A target maximum zone-centre phonon frequency without LO shift among crystals that contain strontium

Which of 9 crystals that contain strontium has a maximum zone-centre phonon frequency without LO shift of 711 cm⁻¹, within 30 cm⁻¹? Calculations with SevenNet-0 in SevenNet 0.13.0, one candidate at a time, can find out.

The mean atomic mass of every candidate is already known and is listed below.

\begin{tabular}{lrr}
\hline
candidate & structure & mean atomic mass (u) \\
\hline
SrSn3Te4 & Pm-3m & 119.3 \\
SrPb2F6 & I4/mmm & 68.4 \\
Ba2Na4SrCaBi4 & C2/m & 110.9 \\
SrZrS2F2 & P4mm & 46.8 \\
Ba3Na2Sr3 & R3m & 90.1 \\
Sr2HfRuO6 & I4/m & 55.1 \\
Sr2NbRuO6 & C2/m & 46.5 \\
Sr3Hf2PbO9 & P-3m1 & 64.7 \\
SrZrTi2O6 & P4/mmm & 37.1 \\
\hline
\end{tabular}

Previous results offer a hint for crystals that contain strontium: where the mean atomic mass is higher, the maximum zone-centre phonon frequency without LO shift is mostly lower.

The first candidate is SrPb2F6, and its maximum zone-centre phonon frequency without LO shift comes out as 388 cm⁻¹. Since the value is below the target, SrZrTi2O6 follows, its mean atomic mass of 37.1 u being lower. It returns 737 cm⁻¹. This crystal fits, and the search ends here.